The question is which biaxial strain in the (0001) plane brings the strain normal to the plane of Al5As3P2 (R3m) to −0.23 %, within 0.05 %. Calculations with r2SCAN in VASP 6.6.1 answer it. The available settings are -1, -0.5, +0.5 and +1 %. No others can be run.

Starting at +1 % yields −0.47 %.

So far the result is too low. Since a crystal that is stretched in a plane usually gets thinner across it, the next setting is −0.5 %. It gave 0.26 %.

Fitting a straight line to the last two points puts the target at about +0.51 %. The run at +0.5 %, the nearest option, gives −0.23 %.

This is close enough to −0.23 %. The search is complete.